This section traces a search for the thickness of a film with (001) faces at which the mean nearest-neighbour distance of LiAlO2 (P4_12_12) equals 1.7288 Å, within 0.0020 Å, based on PET-MAD-S 1.6 calculations performed in UPET 0.3.1. It should be kept in mind that the calculations were restricted to 4.7, 6.3, 7.8 and 9.4 Å.

The search opens with a run at 9.4 Å, which gives 1.7596 Å.
Starting from an end setting, the search obtained a value above the target, so only settings on the opposite side remain under consideration. Of these, 6.3 Å is taken next and gives 1.7325 Å.
The value approached the target but did not reach it. Moving on to 4.7 Å, the result is 1.7275 Å.
The value falls within the tolerance, and the search stops here, having used three runs.